## Searching crystals that contain tin for a given effective electron mass

Target: an effective electron mass of 0.479 mₑ, with a tolerance of 0.020 mₑ, from a pool of 12 crystals that contain tin. We calculate candidates one by one with r2SCAN in VASP. Here is the band gap of each candidate, as found in earlier calculations.

```
candidate,structure,band gap (eV)
Ba4SnPbO8,Cmmm,2.3
Ba2SrSn4PbO12,I4/mmm,1.9
Rb2SnI4BrCl,I4mm,0.8
Ca2SiSnP4,I-4,1.7
HfSiGe2Sn4O16,Fmmm,2.1
Si4Ge5Sn,I-4m2,0.4
Hf3SnO8,Amm2,3.7
Ge3Sn2Te4Se,Cm,0.3
Sn3N4,I-43d,0.6
Zn2SiSnN4,Pc,2.0
Ge2SnTe2Se,P3m1,0.6
CsKSnH6O6,R3,4.3
```

Earlier results for crystals that contain tin show that those with a larger band gap mostly have a larger effective electron mass. We use this to choose the next candidate.

1. The first calculation, for Ge3Sn2Te4Se, gives an effective electron mass of 0.175 mₑ.
2. Below the target, so a larger band gap is next: HfSiGe2Sn4O16 with 2.1 eV. Result: 0.268 mₑ.
3. Too low. We move to a larger band gap and take Hf3SnO8, with 3.7 eV, which gives 0.551 mₑ.
4. That is too high, so the next pick has a smaller band gap: Ba4SnPbO8, at 2.3 eV. It gives 0.475 mₑ.

So this crystal is the one we were looking for.